For PtW3 (Pm-3n), the density of states near the Fermi level is to be brought to 0.855 states/eV per atom, within 0.005 states/eV per atom, by choice of share of W replaced by Ta. Each run is a calculation with r2SCAN in VASP 6.6.1. Only the following settings are available for calculation: 0, 16.7, 66.7, 83.3 and 100 %.

A first calculation at 16.7 % returns 0.901 states/eV per atom.

The value lies above the target. With only one run, the direction is unknown, so 0 % is tried next. It yields 0.858 states/eV per atom. The result lies within the tolerance, and the search stops here, after two runs.